# Control of band gap in HfSeO (single layer) by biaxial strain in its plane

The aim is to find the biaxial strain in its plane that brings the band gap of HfSeO (single layer) to 1.20 eV with a tolerance of 0.03 eV. Calculations are carried out at the PBEsol level in VASP. Runs are available exclusively at 0, +0.5, +1 and +2 %, and no intermediate settings were examined.

At 0 %, the first run returns 1.00 eV. The starting setting lay at the end of the available range and produced a value that was too low. Only settings on one side are thus admissible, and +1 %, tested next, gives 1.14 eV.

Moving further in the same direction, to +2 %, is required, as the last step did not go far enough. The result is 1.28 eV. Although the results for the adjacent settings +1 % and +2 % enclose the target of 1.20 eV, neither is sufficiently close. The search therefore ends without a match, the best result being 1.14 eV for +1 %. Interpolating linearly gives an estimate of roughly +1.43 %.